For Sr3HfTiO7 (I4mm), I searched for the strain along [100] under uniaxial stress that gives a density of 6.086 g/cm³ within 0.009 g/cm³, using calculations with PET-OMAD-S in UPET. Runs were possible only at -2.4, -1.2, 0, +1.2 and +2.4 %, so I had to choose from these values.

My first run, at 0 %, gave 6.103 g/cm³.

Because stretching a crystal usually lowers its density, and my value was too high, I tried +1.2 % next and obtained 6.059 g/cm³. Neither 0 % nor +1.2 % gives a result within the tolerance of the target, although the target of 6.086 g/cm³ lies between their results and the two settings are neighbours. The best I could get was 6.103 g/cm³ with 0 %. A straight line between the two results reaches the target at roughly +0.5 %.